For Ga4SnO8 (C2/m), we search for the biaxial strain in the (100) plane that gives a minimum direct gap of 1.75 eV, within 0.03 eV. Each run uses PBE in Quantum ESPRESSO 7.5. Only 0, +1.5, +3 and +4.5 % are available as settings for the runs.

Starting at +4.5 %, we obtain 1.42 eV. We begin at the edge of the range and get a value that is too low. This leaves one direction open, so we continue with +3 % and obtain 1.59 eV.

A straight line through the last two runs reaches the target at about +1.6 %. The nearest available setting is +1.5 %, which gives 1.76 eV. That is within the tolerance, so no further runs are needed.